Finding the biaxial strain in the (001) plane at which ZrTiO4 (I-4m2) reaches a target volume per atom

Calculations with PBEsol in VASP 6.6.1 are used to determine the biaxial strain in the (001) plane at which the volume per atom of ZrTiO4 (I-4m2) equals 12.547 Å³, within a tolerance of 0.010 Å³. Calculations can be carried out only at the following settings: -3, -2, -1 and 0 %.

At 0 %, the calculation yields 12.774 Å³.

Because the current value is too high and stretching a crystal usually gives it more volume, the setting is moved accordingly. The run at -1 % gives 12.696 Å³.

The last two runs suggest, by a linear estimate, a setting of about -2.9 %. The closest one available is -3 %, and it yields 12.552 Å³.

This agrees with the target of 12.547 Å³ within the tolerance, which concludes the search after three runs.

All of the runs discussed so far are collected in the following table, in the order of execution.

| strain (%) | volume per atom (Å³) |
|---|---|
| 0 | 12.774 |
| -1 | 12.696 |
| -3 | 12.552 |